We look among 9 crystals that contain oxygen for one whose maximum zone-centre phonon frequency without LO shift is 1339 cm⁻¹, to within 40 cm⁻¹. Each candidate is calculated separately with PBE in VASP.

Here is the mean nearest-neighbour distance of each candidate, known from earlier calculations:

| candidate | structure | mean nearest-neighbour distance (Å) |
|---|---|---|
| AlHO2 | Pmn2_1 | 1.3688 |
| BaSrSO | R3m | 2.8382 |
| Ba2HfPbO6 | P4/mmm | 2.2864 |
| NaBiO2 | R-3m | 2.4694 |
| AlGa3O6 | R3 | 1.9267 |
| KLiTa2O6 | Pmm2 | 2.0328 |
| NaSbO3 | cubic perovskite | 2.1447 |
| Mg2In2O5 | P6_3/mmc | 2.0414 |
| Sr2Hf3PbO9 | P4/mmm | 2.2378 |

In earlier results for crystals that contain oxygen, mean nearest-neighbour distance and maximum zone-centre phonon frequency without LO shift mostly move in opposite directions: a larger mean nearest-neighbour distance, a lower maximum zone-centre phonon frequency without LO shift. That tells us where to look.

1. The first run, for Mg2In2O5, gives 649 cm⁻¹.
2. The value falls short. A smaller mean nearest-neighbour distance should help, so AlHO2, at 1.3688 Å. It gives 2506 cm⁻¹.
3. On a straight line through the last two points, the target needs a mean nearest-neighbour distance of roughly 1.7915 Å. Nearest among those left: AlGa3O6, at 1.9267 Å. It gives 664 cm⁻¹.

So this is where the search stops. Going by the results so far and the rule we used to pick candidates, the crystal we want should have a mean nearest-neighbour distance between 1.3688 Å and 1.9267 Å. None of the untried candidates falls in that range. The closest we got was AlGa3O6's, at 664 cm⁻¹.